**Finding the share of Ge replaced by Si at which PdWGe (P-62m) reaches a target density**

Goal: find the share of Ge replaced by Si that gives PdWGe (P-62m) a density of 12.76 g/cm³, to within 0.05 g/cm³. Method: PBEsol in VASP. The setting is limited to a fixed set. It can take 0, 33.3, 66.7 and 100 %, and nothing in between.

The search begins at 100 %, where the value is 12.48 g/cm³. As the first run was made at an end of the range and fell short, there is just one direction left to explore. Trying 66.7 % gives 12.79 g/cm³.

This is within the tolerance. The search ends after two runs. Interpolated between runs: 12.76 g/cm³ at about 69.9 %.